The question is which of 14 crystals with the wurtzite structure reaches a minimum direct gap of 7.5 eV within 0.3 eV. Calculations with PBEsol+D3(BJ) in SIESTA 5.4.2 address one candidate at a time.

For each candidate, the mean nearest-neighbour distance is already available from earlier calculations. Values are listed below.

```
candidate  mean nearest-neighbour distance (Å)
ZnO                                     1.9586
GaSb                                    2.6304
AlAs                                    2.4497
SiC                                     1.8822
CdS                                     2.5055
ZnTe                                    2.6232
CuCl                                    2.2610
GaP                                     2.3473
BN                                      1.5582
GaN                                     1.9425
ZnS                                     2.3130
CdTe                                    2.7831
AlN                                     1.8847
MgTe                                    2.7588
```

Among crystals with the wurtzite structure, a larger mean nearest-neighbour distance mostly goes with a smaller minimum direct gap, according to earlier results. The search uses this.

1. Candidate 1, CuCl: minimum direct gap 1.1 eV.
2. Below target. BN, whose mean nearest-neighbour distance is smaller at 1.5582 Å, gives 8.4 eV.
3. A candidate with a larger mean nearest-neighbour distance should bring the value down. The next one is SiC, whose mean nearest-neighbour distance is 1.8822 Å, and it gives 3.9 eV.

Outcome: no match. Expected mean nearest-neighbour distance: 1.5582 Å to 1.8822 Å, based on results to date and the rule guiding the search. Untried candidates in this interval: none. Closest: BN, at 8.4 eV. Total: three runs.